**Tuning the minimum direct gap of BrF3 (Cmc2_1) by strain along [001] under uniaxial stress**

At which strain along [001] under uniaxial stress does the minimum direct gap of BrF3 (Cmc2_1) reach 2.901 eV, within 0.006 eV? This was determined by r2SCAN+D3(BJ) calculations in VASP. Only the following settings can be computed: 0, +1, +2 and +3 %.

A first calculation at 0 % gives a value of 2.940 eV. With the first run at the outermost setting and its value too high, only settings on the opposite side are left to consider. The next run, at +1 %, gives 2.913 eV.

The previous step approached the target without reaching it. A run further along, at +2 %, gives 2.885 eV. Between the adjacent settings +1 % and +2 %, the results bracket the target of 2.901 eV, yet both lie outside the tolerance. The best available choice is therefore +1 %, which gives 2.913 eV. By linear interpolation, the target corresponds to about +1.4 %.